Which of 12 crystals of space group I4mm has a maximum zone-centre phonon frequency without LO shift of 261.4 cm⁻¹, within 20.0 cm⁻¹? We calculate the maximum zone-centre phonon frequency without LO shift with PBEsol in VASP 6.6.1, one candidate at a time. The table below lists the volume per atom of every candidate, taken from earlier calculations.

| candidate | volume per atom (Å³) |
|---|---|
| LaAl3Au | 20.436 |
| Hg2IF | 29.018 |
| LiLaSi3 | 18.135 |
| TiSnPb2O6 | 12.936 |
| ZrIrSi3 | 15.856 |
| YSc3InN5 | 12.174 |
| AlNiAg | 13.555 |
| ScAlGaN3 | 9.767 |
| ZrTiGe2O6 | 13.179 |
| TiWGe | 15.188 |
| Mg2SnSe2S | 21.843 |
| ScAlInN3 | 10.882 |

To choose among the candidates, the search uses what earlier results show for crystals of space group I4mm, namely that a larger volume per atom mostly comes with a lower maximum zone-centre phonon frequency without LO shift.

The first candidate, TiWGe, gives 290.4 cm⁻¹. This is too high, so the next candidate has a larger volume per atom: ZrIrSi3, with 15.856 Å³. It gives 483.1 cm⁻¹. With ZrIrSi3, the result departs from the target despite the rule of thumb, so the volume per atom alone does not settle it. A larger volume per atom should bring the value down, so we try LaAl3Au (20.436 Å³) and find 349.2 cm⁻¹. A linear estimate gives a volume per atom of about 23.439 Å³. Mg2SnSe2S comes nearest among the remaining candidates, with 21.843 Å³, and its result is 261.9 cm⁻¹. That matches the target of 261.4 cm⁻¹, and the search stops after four runs.